The question is at which biaxial strain in the (001) plane the c-axis lattice thermal conductivity at 300 K of Sr2ZnN2 (I4/mmm) reaches 7.26 W/(m K), within 0.10 W/(m K). We answer it with PBEsol calculations in VASP. For this question, the choice is limited to 0, +0.75, +1.5 and +2.25 %, since those are the only settings at which runs are possible.

At 0 %, the result is 7.61 W/(m K). Starting from an extreme setting, the first result was too high. Settings on that side are exhausted by definition, so we move inward to +1.5 %. The result there is 6.24 W/(m K).

The target is bracketed by 0 % and +1.5 %. A run at +0.75 %, in between, gives 6.92 W/(m K). Neither 0 % nor +0.75 % gives a result within the tolerance, although the target of 7.26 W/(m K) falls between them and no setting lies in between. The nearer one is +0.75 %, with 6.92 W/(m K). Linear interpolation suggests the target would be reached at about +0.38 %.

The table below lists all runs described above, in the order in which they were made.

```
strain (%)  c-axis lattice thermal conductivity at 300 K (W/(m K))
0                                                             7.61
1.5                                                           6.24
0.75                                                          6.92
```